## Finding the share of Ni replaced by Ru that gives Ni (fcc) a chosen mean nearest-neighbour distance

At which share of Ni replaced by Ru does the mean nearest-neighbour distance of Ni (fcc) reach 2.688 Å, within 0.010 Å? Calculations with PET-OMat-S in UPET answer this. Calculations are available only at the following settings: 0, 50, 75 and 100 %.

A first run at 0 % yields 2.478 Å. Since the first run already sat at one end of the range of settings and its value was too low, the remaining candidates all lie on one side of it. Of these, 50 % comes next, and it gives 2.588 Å.

From a straight line through the two most recent results, the target lies at about 95 %. So the next run is at 100 %, the nearest available setting. It gives 2.694 Å. That is close enough to 2.688 Å, and the search stops after three runs.